**Finding the pressure that gives Sc3AlGa2N6 (Cm) the volume per atom I want**

To find the pressure at which Sc3AlGa2N6 (Cm) has a volume per atom of 11.24 Å³ (within 0.07 Å³), I ran a series of PET-OMat-S calculations with UPET 0.3.1. Only 0, 4, 8, 12 and 16 GPa are available as settings for the runs.

The first run, at 0 GPa, gives 12.65 Å³. At this point the result is too high. We know that pressure lowers the volume per atom, so the search moves to 4 GPa, and that run gives 12.27 Å³. A linear estimate from the last two results points to roughly 14.8 GPa. Running at 16 GPa, the nearest setting to that, gives 11.26 Å³. That meets the target within the tolerance, so we can stop here.